At which biaxial strain in the (0001) plane does the mean nearest-neighbour distance of Hf4SeS7 (P3m1) reach 2.5264 Å, within 0.0009 Å? We answer this with MACE-MPA-0+D3(BJ) calculations in MACE 0.3.16. The choice is limited to -2.25, -1.5, -0.75 and 0 %. A run at a setting in between is not possible.

At 0 %, the first run gives 2.5435 Å. From physics we know that stretching a crystal usually moves its atoms apart. The current value is too high, so we move to -0.75 %. The result is 2.5379 Å.

The linear estimate from the last two runs is about -2.29 %. The closest setting we can use is -2.25 %. There the result is 2.5261 Å. The value matches 2.5264 Å within the tolerance, and no further run is needed.